Which of the crystals that contain lanthanum has the minimum direct gap we want?

Which of 11 crystals that contain lanthanum has a minimum direct gap of 1.4 eV, within 0.1 eV? I calculate the minimum direct gap with MS2 in VASP, one candidate at a time. The crystal structures come from an earlier relaxation with PBEsol. The following table gives the known mean atomic mass of every candidate.

| candidate | structure | mean atomic mass (u) |
|---|---|---|
| La2HfFeS6 | Fm-3m | 70 |
| LaTaO4 | P2_1 | 64 |
| La2ScAlO6 | I4/m | 45 |
| Ba2LaAg5Te6 | C2/m | 123 |
| LaAlO3 | cubic perovskite | 43 |
| LaYO3 | P3m1 | 55 |
| BaLaPbPO6 | F-43m | 61 |
| La2ZrFeS6 | Fm-3m | 62 |
| La2AlBiO6 | I4/m | 61 |
| La2Ti2O7 | Fd-3m | 44 |
| La2MgGeO6 | P4/mmm | 47 |

Earlier results for crystals that contain lanthanum show that those with a higher mean atomic mass mostly have a smaller minimum direct gap. I use this to choose the next candidate.

1. I start with La2Ti2O7. The calculation gives 3.3 eV.
2. This is too high, so I take a crystal with a higher mean atomic mass next: La2HfFeS6, whose mean atomic mass is 70 u. It gives 1.1 eV.
3. By a straight line through the two latest results, the target should lie at a mean atomic mass near 66 u. The remaining crystal closest to this is LaTaO4 (64 u). Its result is 2.7 eV.

After three runs, I have not found the crystal I am looking for. The results so far and the rule that guided the search put its mean atomic mass between 64 u and 70 u, but none of the candidates I have not yet tried falls in that range. The closest result was for La2HfFeS6, at 1.1 eV.